# Setting the minimum direct gap of Si2GeSn (P-4m2) through adjustment of the strain along [001] under uniaxial stress

This section determines, by HSE06@PBE calculations in GPAW, the strain along [001] under uniaxial stress that brings the minimum direct gap of Si2GeSn (P-4m2) to 0.669 eV with a tolerance of 0.010 eV. Structural relaxation was carried out separately, with r2SCAN, before the present calculations were run. The available runs are restricted to -3, -2, -1 and 0 %.

At 0 %, the starting point, the result is 0.804 eV. Next is −2 %, which gives 0.670 eV. It was chosen because the first run, at an extreme of the range, gave a value above the target, so only one side of the range was left to search. This is within tolerance of the target, so the search ends here.